# Locating the strain along [001] under uniaxial stress at which InPtSn (half-Heusler) reached the desired Fermi velocity

For InPtSn (half-Heusler), the aim was to find the strain along [001] under uniaxial stress at which the Fermi velocity came to 10.375 ×10⁵ m/s, to within 0.020 ×10⁵ m/s. This was done by calculations with PBEsol, using SIESTA 5.4.2. Only the settings 0, +1.2, +2.4 and +3.6 % were open to calculation.

The value obtained in the first run, at 0 %, was 10.602 ×10⁵ m/s. The first run used the extreme setting at one end of the available range, and its value was already too high. Only settings on one side of it could therefore bring the value down, and the next run used +1.2 %, which gave 10.520 ×10⁵ m/s. The last two runs, joined by a straight line, pointed to about +3.3 %. The next run was therefore made at +3.6 %, the nearest setting available, and gave 10.233 ×10⁵ m/s. By a linear estimate through the last two points, the target lay at about +2.4 %. At +2.4 %, the nearest setting that could be used, the result was 10.388 ×10⁵ m/s. The result was therefore close enough to the target of 10.375 ×10⁵ m/s, and no further runs were made.

For reference, every run of this search is collected below in chronological order.

```json
[
  {"strain (%)": 0, "mean Fermi velocity (×10⁵ m/s)": 10.602},
  {"strain (%)": 1.2, "mean Fermi velocity (×10⁵ m/s)": 10.520},
  {"strain (%)": 3.6, "mean Fermi velocity (×10⁵ m/s)": 10.233},
  {"strain (%)": 2.4, "mean Fermi velocity (×10⁵ m/s)": 10.388}
]
```